The question is which of 11 crystals that contain aluminium has a formation energy of -2.150 eV/atom, within 0.090 eV/atom. The formation energy is calculated for one candidate at a time with PBE in Quantum ESPRESSO. Values of mean atomic mass, already available for each candidate, are as follows.

```
candidate,mean atomic mass (u)
MgAlGaO4 (R3m),26.4
AlIn5As4P2 (Cm),80.2
Lu2ScAlO6 (P4/mmm),51.8
Y2Al2SiGe (C2/m),55.4
ScAlN2 (P-6m2),25.0
Al2Ga4Sb3P3 (P-4m2),65.9
NbAl (R-3m),59.9
AlIn3N4 (Pm),53.4
Al2In3BiAs4 (R3m),90.7
AlGa2As2N (P3m1),55.0
Al2In2SiO8 (C2/m),33.8
```

In earlier results for crystals that contain aluminium, the formation energies and mean atomic masses mostly rise together: a higher mean atomic mass goes with a higher formation energy. The search draws on this. For Y2Al2SiGe, the first candidate, the result is -0.657 eV/atom. Since the value exceeds the target, the next candidate should have a lower mean atomic mass. The calculation for MgAlGaO4, whose mean atomic mass is 26.4 u, gives -2.343 eV/atom. A straight line through the last two results puts the target at a mean atomic mass of about 29.7 u. Of the remaining candidates, Al2In2SiO8 comes closest (33.8 u), and it gives -2.197 eV/atom. This lies within the tolerance, and the crystal is accordingly the one being looked for.